### A screen of crystals of three elements for a given longitudinal speed of sound

Target: a longitudinal speed of sound of 4.774 km/s ± 0.200 km/s, sought among 11 crystals of three elements. Each candidate is a separate PBEsol calculation in Quantum ESPRESSO. The table below lists the volume per atom of each candidate, taken from earlier calculations.

| candidate | structure | volume per atom (Å³) |
|---|---|---|
| Sc4SN3 | Pm-3m | 12.61 |
| TiSiO4 | Cmmm | 9.11 |
| KScO2 | R-3m | 13.40 |
| ZrHf2B6 | R-3m | 9.86 |
| NaNbO3 | R3c | 11.96 |
| Sn3PbSe4 | Pm-3m | 26.73 |
| LiZnF3 | cubic perovskite | 12.49 |
| Sr2FeH6 | Fm-3m | 10.97 |
| ZrHfO4 | I4_1/a | 10.99 |
| SrMg2Sb2 | P-3m1 | 29.52 |
| SrCa3Se4 | Pm-3m | 26.47 |

The choice was guided by earlier results for crystals of three elements: where the volume per atom is larger, the longitudinal speed of sound is mostly lower. Starting with LiZnF3, the calculated longitudinal speed of sound is 5.921 km/s. With the result too high, the next choice is KScO2, which has a larger volume per atom (13.40 Å³). The calculation gives 7.430 km/s. Against expectation, KScO2 took the result away from the target. Clearly more than volume per atom is involved. The search proceeds with the remaining candidates. To bring the value down, a candidate with a larger volume per atom is needed. SrCa3Se4, whose volume per atom is 26.47 Å³, gives 4.791 km/s. That matches 4.774 km/s closely enough, so the search stops after three runs.